Our target is a minimum direct gap of 1.983 eV for BaSrTi2O6 (Imm2), within 0.009 eV. We vary the strain along [100] under uniaxial stress and calculate each setting with PBE in CP2K 2026.2. A relaxation with PBEsol provides the crystal structures for these calculations. We restrict the search to -1.2, 0, +1.2 and +2.4 %, since the setup allows runs at these settings only.

The first result is 2.166 eV, at +2.4 %. At the outermost setting the first run gives a value that is too high. The remaining candidates all lie on one side, and the next run, with 0 %, gives 2.046 eV. Drawing a straight line through the last two results, we expect the target at about -1.3 %. The closest setting we can use is -1.2 %, which gives 1.984 eV. That meets the tolerance, and the search for 1.983 eV ends here.